### Matching a required bulk modulus within a set of crystals of space group C2/m

From 15 crystals of space group C2/m, a crystal is to be identified whose bulk modulus is 38.3 GPa, within 8.0 GPa. The bulk modulus is obtained one candidate at a time from MACE-MPA-0 calculations in MACE. Earlier calculations give the following values of volume per atom for the candidates.

```
candidate	volume per atom (Å³)
Cu2SeO5	13.38
Co3Ni8Pt	11.44
CaHfPd4P4	16.26
Li2ScSbS4	19.41
Sr2SnPbO6	14.59
Sr4ScNbS8	25.77
ReMo4	15.50
Co5NiIr2	12.06
Sc3Ga2N5	10.76
SnPb4Te4S	33.15
La2AlFeO6	11.87
NaLiTi2O4	10.29
Mn5CdSe6	20.98
Fe4NiPtB6	8.43
FeCo3	11.21
```

Among crystals of space group C2/m, the bulk modulus has in earlier results mostly fallen as the volume per atom rises, and the search is guided accordingly.

The first crystal calculated is Mn5CdSe6, with a result of 58.6 GPa. To lower the result, the search moves to a larger volume per atom: Sr4ScNbS8, with 25.77 Å³, gives 54.7 GPa. The value is too high. Taking SnPb4Te4S next, whose volume per atom is 33.15 Å³ and thus larger, gives 38.7 GPa. As this agrees with the target value of 38.3 GPa within the tolerance, this crystal is the one sought.